Using VASP with revTPSS, we search for the pressure at which the Fermi velocity of AlIr (CsCl type) equals 4.110 ×10⁵ m/s, allowing 0.008 ×10⁵ m/s. Runs can be performed at 0, 2, 4 and 8 GPa, but not at any intermediate setting.

The first calculation, at 0 GPa, yields 4.069 ×10⁵ m/s. The first run used an end setting of the range and gave a value that is too low, so only settings on one side remain. We therefore continue with 2 GPa, which gives 4.114 ×10⁵ m/s. This matches the target of 4.110 ×10⁵ m/s within the tolerance, so the search ends. By interpolation, the setting for exactly 4.110 ×10⁵ m/s is close to 1.82 GPa.